# Screening of crystals that contain strontium for a given linear thermal expansion coefficient at 300 K

Among 14 crystals that contain strontium, a crystal with a linear thermal expansion coefficient at 300 K of 26.7 ×10⁻⁶/K, within 0.4 ×10⁻⁶/K, is sought. Candidates are calculated one after another with PBEsol, using Quantum ESPRESSO 7.5.

Earlier calculations provide the Debye temperature for every candidate. These values are given in the following table.

```json
[
  {"candidate": "SrIF", "structure": "P4/nmm", "elastic Debye temperature (K)": 185},
  {"candidate": "Sr2ZnN2", "structure": "I4/mmm", "elastic Debye temperature (K)": 350},
  {"candidate": "SrO", "structure": "rock salt", "elastic Debye temperature (K)": 440},
  {"candidate": "SrSi2", "structure": "P4_332", "elastic Debye temperature (K)": 354},
  {"candidate": "SrCaTe2", "structure": "P4/mmm", "elastic Debye temperature (K)": 228},
  {"candidate": "SrIr2", "structure": "cubic Laves", "elastic Debye temperature (K)": 257},
  {"candidate": "Sr2TeS", "structure": "P4/mmm", "elastic Debye temperature (K)": 257},
  {"candidate": "SrMg2Sb2", "structure": "P-3m1", "elastic Debye temperature (K)": 270},
  {"candidate": "SrTe", "structure": "rock salt", "elastic Debye temperature (K)": 211},
  {"candidate": "SrI2", "structure": "fluorite", "elastic Debye temperature (K)": 130},
  {"candidate": "SrAg2Ge2", "structure": "I4/mmm", "elastic Debye temperature (K)": 273},
  {"candidate": "SrCaO2", "structure": "P4/mmm", "elastic Debye temperature (K)": 524},
  {"candidate": "SrS", "structure": "rock salt", "elastic Debye temperature (K)": 337},
  {"candidate": "SrSb2O6", "structure": "P-31m", "elastic Debye temperature (K)": 401}
]
```

For crystals that contain strontium, the linear thermal expansion coefficient at 300 K is mostly smaller where the Debye temperature is higher, according to earlier results. This relation informs the selection. The first candidate is SrIF, with a calculated linear thermal expansion coefficient at 300 K of 22.2 ×10⁻⁶/K. This is below the target, so a crystal with a lower Debye temperature is taken next. The choice is SrI2, whose Debye temperature is 130 K, and it gives 26.8 ×10⁻⁶/K. The result matches the target of 26.7 ×10⁻⁶/K within the tolerance, so this crystal is the one sought, found after two runs.